The task is to find, among 12 films with (100) faces, one with a work function of 4.34 eV, give or take 0.08 eV. Each candidate is calculated in turn with LDA in GPAW 26.7.0.

Each candidate's mean nearest-neighbour distance is already known from past calculations. The table gathers them in one place.

| candidate | crystal structure | film | mean nearest-neighbour distance (Å) |
|---|---|---|---|
| VO2(100) | P4_2/mnm | 9.1 Å | 1.81 |
| Rb2PdTe2(100) | Immm | 8.0 Å | 2.87 |
| ZrTiSi3Ge(100) | C2 | 6.5 Å | 2.53 |
| K2NiAs2(100) | Cmcm | 9.6 Å | 2.65 |
| MnGaSn(100) | P4/nmm | 6.1 Å | 2.52 |
| WMoSi4(100) | C2/m | 7.8 Å | 2.51 |
| Si2Ge2SnC(100) | Imm2 | 7.5 Å | 2.06 |
| Pt2SiGe(100) | – | 7 Å, Ge at the surface | 2.39 |
| Al5In2(100) | C2/m | 13.4 Å | 2.79 |
| Na2ZnAlSi2(100) | – | 8 Å, Zn at the surface | 2.64 |
| LaGa3Pd(100) | I-4m2 | 8.5 Å | 2.59 |
| Nb2NiW3(100) | – | 10 Å, Ni at the surface | 2.60 |

In earlier results for films with (100) faces, those with a larger mean nearest-neighbour distance mostly had a smaller work function. This rule shapes which candidate comes next. The search opens with Rb2PdTe2(100). Its work function is 3.12 eV. The result is too low. The next pick is Pt2SiGe(100), with a smaller mean nearest-neighbour distance of 2.39 Å. It returns 5.06 eV. A straight line through the last two results puts the target at a mean nearest-neighbour distance of about 2.57 Å. Of the candidates left, LaGa3Pd(100) comes nearest, at 2.59 Å. It gives 3.93 eV. Following a straight line through the last two points leads to a mean nearest-neighbour distance of about 2.52 Å. Among the remaining crystals, MnGaSn(100) is closest, at 2.52 Å. It yields 4.77 eV. By a linear estimate, the target sits at a mean nearest-neighbour distance of about 2.56 Å. The best match left is ZrTiSi3Ge(100), whose mean nearest-neighbour distance is 2.53 Å. The calculation gives 4.32 eV. This crystal matches 4.34 eV closely enough. The search is over.